At which biaxial strain in the (0001) plane does the band gap of WSeS (P-3m1) reach 0.639 eV, within 0.002 eV? This section answers the question with LDA (VWN) calculations in FLEUR MaX-R8.1. For the structure relaxation, PBE+D3(BJ) was used, which is not the method behind the values shown here. You may choose only among -1.5, 0, +1.5 and +3 %, since no other settings can be run.

The first run, at 0 %, gives 0.644 eV. This is too high, and a single run does not show which way to go. So a second run is made at -1.5 %. It gives 0.666 eV.

The last step went the wrong way. So the next run is on the other side, at +1.5 %, and gives 0.632 eV. The target 0.639 eV lies between the results for 0 % and +1.5 %, which are neighbouring settings, but neither result is within the tolerance. The closest is 0 %, with 0.644 eV. A straight line between the two results reaches the target at about +0.6 %.

For reference, the following table collects every run from this section in the order they were made.

<table>
<tr><th>strain (%)</th><th>band gap (eV)</th></tr>
<tr><td>0</td><td>0.644</td></tr>
<tr><td>-1.5</td><td>0.666</td></tr>
<tr><td>1.5</td><td>0.632</td></tr>
</table>